Among 11 crystals of space group Pm that contain nitrogen, one with a mean nearest-neighbour distance within 0.010 Å of 2.023 Å is sought. Calculations are performed with SevenNet-l3i5+D3(BJ) in SevenNet for a single candidate at a time. As a basis for the selection, the table lists the previously known mean atomic mass of each candidate.

| candidate | mean atomic mass (u) |
|---|---|
| SiC2N4 | 15 |
| Si5GeN8 | 23 |
| Si4GeSnN8 | 30 |
| HfSi4GeN8 | 34 |
| Ge2SiN4 | 33 |
| AlIn3N4 | 53 |
| La2Y2N3F3 | 55 |
| SiGe2Sn3N8 | 46 |
| AlGaIn6N8 | 56 |
| Ge3Sn3N8 | 49 |
| ScGaInN3 | 45 |

For crystals of space group Pm that contain nitrogen, earlier results indicate that the mean nearest-neighbour distance is mostly larger where the mean atomic mass is higher. This trend is used to choose the next candidate.

1. The first calculation, for La2Y2N3F3, gives 2.341 Å.
2. Since the result is too high, the search moves to a lower mean atomic mass. The candidate HfSi4GeN8, whose mean atomic mass is 34 u, gives 1.760 Å.
3. A linear estimate from the two latest results gives a mean atomic mass of approximately 44 u. Of the candidates not yet calculated, ScGaInN3 lies nearest at 45 u, and it yields 2.029 Å.

The search among the crystals is therefore complete, with this crystal meeting the target of 2.023 Å.